The minimum direct gap of 10 crystals that contain fluorine is calculated one candidate at a time, with r2SCAN in GPAW, until one reaches 0.81 eV within 0.20 eV. Geometries come from a prior relaxation with LDA. The following table gives the known mean atomic mass of each candidate.

```
candidate	mean atomic mass (u)
BaCuSF (P4/nmm)	63.0
BaAuTeF (P4/nmm)	120.2
RbLaF4 (R-3m)	50.1
NaTlF4 (R-3m)	50.6
LiAgF2 (I4_1/amd)	38.2
NaGaF4 (R-3m)	28.1
BaCuSeF (P4/nmm)	74.7
BaLiTeF (P4/nmm)	72.7
NaYF4 (R-3m)	31.3
BaAgTeF (P4/nmm)	97.9
```

The choice is guided by earlier results for crystals that contain fluorine: a higher mean atomic mass usually comes with a smaller minimum direct gap. BaCuSF is calculated first and gives 1.82 eV. Too high. Next is a crystal with a higher mean atomic mass: BaCuSeF, at 74.7 u. It gives 1.67 eV. This is too high, so the next candidate has a higher mean atomic mass: BaAgTeF, with 97.9 u. It gives 2.19 eV. Contrary to the rule of thumb, the result for BaAgTeF moved away from the target, which shows that mean atomic mass is not all that counts. With the result too high, BaAuTeF is chosen next for its higher mean atomic mass of 120.2 u. It gives 0.85 eV. That is close enough to the target, and this crystal is the one looked for.